**Finding the biaxial strain in the (100) plane that sets the mean nearest-neighbour distance of KLaZr2O6 (I-42m)**

Which biaxial strain in the (100) plane gives KLaZr2O6 (I-42m) a mean nearest-neighbour distance of 2.1968 Å, within 0.0020 Å? Runs with PBEsol in VASP 6.6.1 are used to find it. Runs are available only at 0, +1.5, +3 and +4.5 %.

The first run, at 0 %, gives 2.1925 Å. So far the result is too low. Because stretching a crystal usually moves its atoms apart, the search moved to +1.5 %. That run gave 2.2034 Å. No setting meets the target of 2.1968 Å. The two neighbouring settings 0 % and +1.5 % give results on either side of it. Both miss the tolerance. The best available setting is 0 %, which gives 2.1925 Å. Linear interpolation puts the target near +0.6 %.